This section describes a search: at which pressure does the density of NbS (NiAs type) come to 6.90 g/cm³, within 0.01 g/cm³? The calculations were done with PET-MAD-S 1.6, using UPET 0.3.1. The choice is limited to 0, 2.5, 5 and 7.5 GPa. Runs at other settings are not possible.

The first run, at 5 GPa, gives 6.82 g/cm³. The result so far is too low, and pressure raises the density. On that basis the search continues with 7.5 GPa, which returns 6.90 g/cm³. The result lies within the tolerance, which completes the search after two runs.